This entry finds the biaxial strain in the (010) plane at which the maximum atomic spin moment of TaMnB2 (Amm2) reaches 1.74 μB, within 0.01 μB. Calculations with PW91 in VASP 6.6.1 supply each value. The geometries rest on a prior relaxation with PBEsol, a different method from the one used for the values. Runs are possible at -0.75, 0, +0.75 and +1.5 % only.

The search begins at -0.75 %, which yields 1.57 μB. The first result, from a setting at the end of the range, lies below the target. The remaining settings all lie on one side, and the search picks 0 % from them. This run returns 1.63 μB. The last two runs, joined by a straight line, point to about +1.38 %. The search takes +1.5 %, the nearest available, and obtains 1.74 μB. With this result inside the tolerance, the search concludes after three runs.